Goal of this workflow: among 12 films that contain titanium, find one whose electron affinity is within 0.08 eV of 4.18 eV. The candidates are calculated one at a time in GPAW at the r2SCAN level. Earlier calculations give the band gap of all candidates, collected in the following table.

\begin{tabular}{lrrr}
\hline
candidate & crystal structure & film & band gap (eV) \\
\hline
SrCaTi2O6(100) & I-42m & 10.8 Å & 2.986 \\
ZrTiO4(001) & P2\_1 & 5.1 Å & 3.000 \\
HfTiS4(010) & Pc & 12.4 Å & 1.191 \\
TiGeO4(001) & P2\_1/c & 7.4 Å & 2.310 \\
TiWO4(100) & Pmn2\_1 & 5.7 Å & 0.355 \\
CdTiO3(10-11) & R-3 & 17.4 Å & 3.175 \\
Sr2TiSnO6(100) & P4/mbm & 11.3 Å & 2.966 \\
MgTi2O5(001) & Cmcm & 10.0 Å & 2.712 \\
ZrHfTi2O8(100) & Imm2 & 10.1 Å & 2.107 \\
TiSnS4(110) & Imma & 10.0 Å & 1.141 \\
TiRhAs(110) & – & 8 Å, As at the surface & 0.148 \\
TiO2(001) & I4\_1/amd & 4.8 Å & 2.211 \\
\hline
\end{tabular}

Earlier results for films that contain titanium show that those with a larger band gap mostly have a smaller electron affinity. This guides which candidate to try next.

To begin, we calculate ZrHfTi2O8(100) and obtain 5.30 eV. Above target. Going to a larger band gap, we calculate CdTiO3(10-11) (3.175 eV) and get 3.23 eV. The last two results, joined by a straight line, point to a band gap near 2.685 eV. Running MgTi2O5(001), whose band gap of 2.712 eV is the nearest among those left, gives 3.64 eV. From the last two results, a linear estimate gives a band gap of about 2.102 eV. TiO2(001), at 2.211 eV, is the closest remaining candidate, and the calculation gives 4.19 eV. This crystal meets the target within the tolerance. The search took four runs in total.